Using PBEsol in GPAW 26.7.0, we determined the pressure required for the volume per atom of Te (C2/m) to equal 30.507 Å³ within 0.050 Å³. Runs are available at 0, 0.5, 1 and 2 GPa and at no other settings.

An initial calculation at 0 GPa returned 30.990 Å³.

The value obtained so far was too high. Since pressure lowers the volume per atom, the next run used 1 GPa, which gave 30.410 Å³.

As the target lies between the values at 0 GPa and 1 GPa, a calculation at 0.5 GPa followed. This gave 30.676 Å³.

No setting met the tolerance. The target of 30.507 Å³ lies between the results for 0.5 GPa and 1 GPa, which are neighbouring settings, but neither result is close enough. The nearer of the two is 1 GPa, with 30.410 Å³, and linear interpolation between them places the target at about 0.82 GPa.